To find an elastic constant C44 of 5.7 GPa within 1.0 GPa among 14 crystals that contain antimony, we calculated the candidates one at a time with PET-MAD-S 1.6 in UPET 0.3.1. Earlier calculations have already provided the volume per atom for all candidates. They are:

| candidate | volume per atom (Å³) |
|---|---|
| Tl3SbTe3 (R3m) | 37.2 |
| AlBSbAs (P3m1) | 20.8 |
| B3SbAsP (P3m1) | 14.4 |
| Ga6Sb3AsP2 (P3m1) | 24.9 |
| AlIn2Sb2N (I-4m2) | 25.5 |
| SnSb (rock salt) | 28.7 |
| GaIn2SbAs2 (P3m1) | 28.6 |
| Al3Ga3Sb5P (P3m1) | 27.6 |
| Cu2AgSbSe4 (I-42m) | 24.2 |
| Cs2AgBiSb2 (P-4m2) | 39.9 |
| Al3Ga2Sb2As3 (R3m) | 25.3 |
| Al3In3Sb4As2 (P3m1) | 30.0 |
| AlGa3Sb2P2 (P3m1) | 24.5 |
| Al3Ga2InSb6 (P31m) | 30.1 |

Since earlier results for crystals that contain antimony show a larger volume per atom mostly going with a lower elastic constant C44, the search follows that pattern when choosing candidates.

1. Starting with Al3Ga2InSb6, we get 21.7 GPa.
2. That is too high, so next comes a crystal with a larger volume per atom: Tl3SbTe3, at 37.2 Å³. It gives 5.5 GPa.

This is the crystal the search was after, found after two runs.